We sought, among 10 crystals of space group I4/mcm, one with a maximum zone-centre phonon frequency without LO shift of 182 cm⁻¹, within 9 cm⁻¹. The maximum zone-centre phonon frequency without LO shift was calculated for one candidate at a time, using r2SCAN in GPAW.

For every candidate, the mean atomic mass is available beforehand, as listed below.

| candidate | mean atomic mass (u) |
|---|---|
| NaGaSe2 | 63 |
| KCuH3 | 21 |
| NaGaTe2 | 87 |
| TlTe | 166 |
| NaInTe2 | 98 |
| LiInTe2 | 94 |
| InTlSe2 | 119 |
| NaGaS2 | 39 |
| TlSe | 142 |
| InTlTe2 | 144 |

Among crystals of space group I4/mcm, a higher mean atomic mass has mostly gone with a lower maximum zone-centre phonon frequency without LO shift in earlier results. The search was guided by this relation.

For NaInTe2, the first candidate, the calculated maximum zone-centre phonon frequency without LO shift is 192 cm⁻¹. With the value above the target, we turned to InTlSe2, whose mean atomic mass is higher at 119 u, giving 233 cm⁻¹. Contrary to expectation, InTlSe2 brought the result further away. Other factors besides the mean atomic mass play a role, and the search goes on. Next, TlSe was chosen for its higher mean atomic mass of 142 u, since the previous value was too high. It yields 194 cm⁻¹. From the last two results, a straight line meets the target at a mean atomic mass of roughly 149 u. Among those left, InTlTe2 is nearest with 144 u, and its result is 187 cm⁻¹. The search among crystals stopped here, with the sought crystal identified after four runs.